This search looked for the biaxial strain in the (010) plane that brought the density of CrAg6GeS8 (Pm) to 5.04 g/cm³, within 0.01 g/cm³, using PET-OMAD-S calculations in UPET. Runs were possible only at -2, -1, 0, +1 and +2 %.

A first run was made at 0 %, giving 5.06 g/cm³. The last value was too high. The next setting, +1 %, was taken from the side indicated by the fact that stretching a crystal usually lowers its density, and the run gave 5.03 g/cm³.

The result matched the target of 5.04 g/cm³ within the tolerance, and no further runs were made. Exactly 5.04 g/cm³ would have been reached at about +0.67 %, interpolating between the runs.